**Steering the density of states near the Fermi level of Co4AgRh (P-6) with the biaxial strain in the (10-10) plane**

The density of states near the Fermi level of Co4AgRh (P-6) should come to 0.92 states/eV per atom, within 0.01 states/eV per atom. The question is which biaxial strain in the (10-10) plane achieves this, and RPBE calculations in SIESTA 5.4.2 settle it. Runs were possible at a fixed set of values, namely 0, +1.5, +3 and +4.5 %.

The search begins at 0 %, which gives 0.87 states/eV per atom. The first run sat at one end of the range of settings, and its result came out too low. That leaves settings on one side only. The next run, at +3 %, gives 0.97 states/eV per atom. Following a straight line through the last two points leads to about +1.5 %. The nearest setting on offer is +1.5 %, and it yields 0.91 states/eV per atom. This meets the target closely enough, and the search ends.